We wanted to find the share of Se replaced by S at which ZrHf2Se6 (single layer) had a lattice parameter a of 3.643 Å, give or take 0.006 Å. For that we ran PBEsol in VASP 6.6.1. Only the settings 0, 33.3, 66.7, 83.3 and 100 % are admissible for the calculations.

The first run, at 33.3 %, gave 3.683 Å.

The value so far was too high. One point could not tell us the direction, so a second run at 0 % was needed, and it gave 3.723 Å.

From the last two runs, a linear estimate gave about 67 %. We could not run exactly there, so we took 66.7 % and got 3.644 Å.

So we had hit the target within the tolerance and stopped.